Exercise: choosing among crystals that contain calcium by elastic constant C33

Problem: 8 crystals that contain calcium are candidates for an elastic constant C33 of 178.25 GPa, within 10.00 GPa. We calculate them one by one with SevenNet-l3i5 in SevenNet. Start from formation energy, known for each candidate from earlier calculations.

```
candidate           formation energy (eV/atom)
CaMg2Bi2 (P-3m1)                       -0.5211
Ca2Ti2O5 (P4/mmm)                      -2.8892
Ca3TiAs2C (P-6m2)                      -0.5073
Ca3TiBi2C (P-6m2)                      -0.3887
CaTaNO2 (P4/mmm)                       -2.2793
Ca2ZrHfO6 (P4/mmm)                     -3.1548
CaTaNO2 (P4mm)                         -2.3100
Ca6SiSnO2 (P4/mmm)                     -1.5497
```

Use the trend found earlier for crystals that contain calcium: a higher formation energy mostly means a lower elastic constant C33.

Candidate 1 is CaTaNO2 (P4mm), which gives 77.87 GPa. To bring the value up, we choose a lower formation energy. Ca2ZrHfO6 has -3.1548 eV/atom and gives 342.93 GPa. The last two results, on a straight line, meet the target at a formation energy of about -2.6299 eV/atom. Nearest among those left: Ca2Ti2O5, -2.8892 eV/atom, giving 153.46 GPa. The results so far and the rule guiding the search place the formation energy of the wanted crystal between -3.1548 eV/atom and -2.8892 eV/atom. No untried candidate lies in this range, so the search ends without a match. The closest result was that of Ca2Ti2O5, at 153.46 GPa.